Crystals of space group C2/m screened for a prescribed transverse speed of sound

Among 10 crystals of space group C2/m, the one with a transverse speed of sound of 2.5 km/s, within 0.1 km/s, is sought. The transverse speed of sound is calculated with PET-OMat-S in UPET 0.3.1 for one candidate at a time.

Earlier calculations provide the mean nearest-neighbour distance for each candidate. These values are collected below.

| candidate | mean nearest-neighbour distance (Å) |
|---|---|
| Nb2W3Mo2 | 2.765 |
| Ti2SiGe | 2.620 |
| Li2VGaO4 | 2.060 |
| ZrTa4C5 | 2.237 |
| Al5Ni2 | 2.505 |
| Ge8Se5S3 | 2.766 |
| Ta4WMo3N8 | 2.205 |
| Hf2Nb3C2N3 | 2.205 |
| CoCu3 | 2.499 |
| Hf2SiN3 | 2.056 |

In earlier results for crystals of space group C2/m, the transverse speed of sound is mostly lower when the mean nearest-neighbour distance is larger. The selection of candidates is based on this.

1. The first candidate is ZrTa4C5, for which a transverse speed of sound of 3.8 km/s is obtained.
2. This result is above the target, so a crystal with a larger mean nearest-neighbour distance is taken next: Ge8Se5S3, whose mean nearest-neighbour distance is 2.766 Å. It gives 2.5 km/s.

This is within the tolerance around the target of 2.5 km/s, so this crystal is the one sought. The search is ended after two runs.